### Cs2YAgCl6 (Fm-3m): biaxial strain in the (001) plane required for a specified maximum zone-centre phonon frequency without LO shift

For Cs2YAgCl6 (Fm-3m), the biaxial strain in the (001) plane is varied until the maximum zone-centre phonon frequency without LO shift reaches 290.8 cm⁻¹ within 0.1 cm⁻¹. All runs use PBEsol in VASP. The set of permitted settings is limited to -2, -1, 0, +1 and +2 %.

The initial run is made at 0 % and gives 295.1 cm⁻¹. Too high, but a single run cannot show which way to move. The second run, at −1 %, yields 300.7 cm⁻¹. The last two runs define a straight line that meets the target at about +0.8 %. The nearest possible setting, +1 %, yields 291.0 cm⁻¹. The last step was in the right direction but short of the target. The run at +2 % yields 290.4 cm⁻¹. Between +1 % and +2 % the result passes the target of 290.8 cm⁻¹, but both values stay outside the tolerance and no further setting is available. The best result is 291.0 cm⁻¹, at +1 %. A straight line through the two results reaches the target at about +1.3 %.